Finding the strain along [001] under uniaxial stress at which CoRu7 (Amm2) reaches the wanted transverse strain

Goal: the strain along [001] under uniaxial stress at which the transverse strain of CoRu7 (Amm2) reaches -0.24 %, within 0.02 %. Calculations with GFN1-xTB in tblite 0.8.0 answer this. At present, runs can be done only at -1, -0.5, +0.5 and +1 %.

Starting at +0.5 % gives -0.12 %. The value so far is too high. Since a crystal that is stretched in one direction usually shrinks across it, the next run used +1 %, which gave -0.23 %. The result meets the target of -0.24 % within tolerance, and the search is complete.